This section finds the biaxial strain in the (010) plane giving AlNi2As (Pmc2_1) a density of 6.791 g/cm³, within 0.006 g/cm³, using PET-OMat-S calculations in UPET 0.3.1. No runs are provided outside the set -3, -2, -1 and 0 %.

The first run, at 0 %, gives 6.753 g/cm³.

-1 % is chosen next. The value so far is too low, and stretching a crystal usually lowers its density. The run with -1 % gives 6.795 g/cm³.

That lies within the tolerance, so no further runs are made.